**The biaxial strain in the (001) plane required for a target minimum optical phonon frequency in SrAg2Si2 (I4/mmm)**

A series of PBEsol calculations with the unnamed code was used to identify the biaxial strain in the (001) plane at which the minimum optical phonon frequency of SrAg2Si2 (I4/mmm) comes to 97.65 cm⁻¹, within 0.40 cm⁻¹. Calculations are available only at the following settings: -2, -1, 0, +1 and +2 %.

The first setting, 0 %, gives a value of 91.25 cm⁻¹. As the result lies below the target and a single run does not indicate which way to proceed, we tried +2 %, which gives 78.32 cm⁻¹. The straight line through the last two points meets the target at roughly −1.0 %. We therefore ran −1 %, the nearest available setting, and obtained 97.87 cm⁻¹. The tolerance is thus satisfied, and the search terminates after three runs.